# Matching a wanted in-plane stress for ZrHf4C5 (I4/mmm) by adjusting the biaxial strain in the (001) plane

Target: an in-plane stress of -9.235 GPa for ZrHf4C5 (I4/mmm), give or take 0.900 GPa. The setting to find is the biaxial strain in the (001) plane. Calculations are done with PBE in CP2K 2026.2. The available settings are -1.5, -0.75, +0.75 and +1.5 %. There are no runs at any other setting.

The first run is at +1.5 % and gives 7.948 GPa.

Current value: too high. The physics says that more stretching needs more tensile stress, so the next setting is -0.75 %, and it yields -4.511 GPa.

Draw a straight line through the last two points: it hits the target near -1.60 %. We take -1.5 %, the closest setting, and get -9.421 GPa.

That is close enough to -9.235 GPa, within the tolerance, so the search ends after three runs.